## Finding a crystal with a set formation energy among crystals of space group P1

Which of 10 crystals of space group P1 had a formation energy of -0.236 eV/atom, within 0.050 eV/atom? We calculated one candidate after another with PBEsol in VASP.

The table below lists the volume per atom of each candidate from earlier calculations.

```
candidate      volume per atom (Å³)
Mg2AsP7                      19.776
AlIn4SbAsP3                  26.335
AlInB6As4P4                  14.938
HfSiGe2N4O2                  14.728
HfSi4GeN8                    10.614
GeSn3Se3S5                   23.383
Zn4Sn4Sb2AsP5                24.588
AlGa3In4As4P4                23.960
La2YScBe4O10                 10.650
SiSn3                        27.160
```

The choice was guided by earlier results for crystals of space group P1: a larger volume per atom mostly went with a higher formation energy. First, HfSiGe2N4O2 was calculated and gave -1.274 eV/atom. The value fell short of the target, so we moved to a larger volume per atom and took Mg2AsP7 (19.776 Å³), which gave -0.297 eV/atom. Too low: the next choice was GeSn3Se3S5, whose volume per atom was larger at 23.383 Å³. The result was -0.338 eV/atom. The result for GeSn3Se3S5 moved away from the target, against the rule of thumb, so the volume per atom was not all that counted. The search went on. To bring the value up, we picked AlGa3In4As4P4, with a larger volume per atom of 23.960 Å³, and obtained -0.275 eV/atom. With this result the crystal was identified, and the search was complete.